## Locating the biaxial strain in the (0001) plane at which Os (hcp) reached the desired c-axis Drude plasma energy

Calculations with PBEsol in the unnamed plane-wave code were made to find at which biaxial strain in the (0001) plane the c-axis Drude plasma energy of Os (hcp) would come to 9.438 eV, with a tolerance of 0.020 eV. Only the settings -1.6, -0.8, 0, +0.8 and +1.6 % were open to calculation.

At 0 %, the first calculation yielded 9.514 eV. As the result lay above the target and the direction was not yet known, a second run was made at -1.6 %. This gave 9.693 eV.

By a linear estimate through the last two points, the target lay at about +0.68 %. At +0.8 %, the nearest setting that could be used, the result was 9.441 eV. It fell within the tolerance, so the search stopped at this point.